The formation energy across crystals of 5 elements and how to locate a target value

Here we search 10 crystals of 5 elements for a formation energy of -3.406 eV/atom within 0.100 eV/atom. We run MACE-MPA-0 calculations in MACE, one candidate after the other.

Before starting, it helps to look at what is already known. The volume per atom of each candidate has been calculated before and is given below.

| candidate | structure | volume per atom (Å³) |
|---|---|---|
| SrCaTiNbO6 | F-43m | 12.729 |
| Ba2SrCaNb4O12 | I4/mmm | 13.815 |
| KNaLa2Sn4O12 | I4/mmm | 13.703 |
| Cs3Zr3Cu2AuN6 | C222 | 21.088 |
| AlGaInAsP2 | Cm | 23.500 |
| ZrHfTiSiO8 | I-4m2 | 11.906 |
| Y4HfTi2SnO14 | C2/m | 12.609 |
| KNaTaNbO6 | F-43m | 12.989 |
| Ga2In6SbAsP6 | Cm | 26.567 |
| LiNbAgBiO6 | R3 | 12.844 |

The search is guided by a trend seen in earlier results for crystals of 5 elements, where a larger volume per atom mostly goes with a higher formation energy.

We begin with Ga2In6SbAsP6, which gives -0.238 eV/atom. Too high. We therefore choose KNaTaNbO6, with a smaller volume per atom of 12.989 Å³, and obtain -2.688 eV/atom. To bring the result down, we pick a crystal with a smaller volume per atom, namely Y4HfTi2SnO14 at 12.609 Å³. The calculation gives -3.354 eV/atom. That is within the tolerance, so this crystal is the one we wanted.